Of 11 crystals that contain aluminium, one is sought whose band gap comes to 1.022 eV, within 0.100 eV. Each candidate is calculated in turn with AM05 in VASP. The mean nearest-neighbour distance of each candidate is known from earlier calculations and is listed below.

```
candidate	mean nearest-neighbour distance (Å)
Sr2TaAlO6 (Fm-3m)	2.088
AlTe (rock salt)	2.892
GaAlN2 (I-42d)	1.906
YAlO3 (cubic perovskite)	1.991
Al3Ni2Ru (P4/mmm)	2.508
AlSb (wurtzite)	2.673
LaYAl2O6 (Imm2)	1.980
Al3SbAs2 (I-4m2)	2.512
AlGaW2S8 (Cm)	2.323
AlNiCuMo (P4mm)	2.509
Ta3AlC2 (P6_3/mmc)	2.288
```

The search is guided by a trend seen in earlier results for crystals that contain aluminium: where the mean nearest-neighbour distance is larger, the band gap is mostly smaller.

The search starts with Sr2TaAlO6, which gives 3.603 eV. Since the value lies above the target, Al3SbAs2 is chosen next for its larger mean nearest-neighbour distance of 2.512 Å. It yields 1.148 eV. The result is too high. A crystal with a larger mean nearest-neighbour distance follows, AlSb at 2.673 Å, and gives 0.977 eV. Its result meets the target of 1.022 eV within the tolerance, and the search among the crystals ends.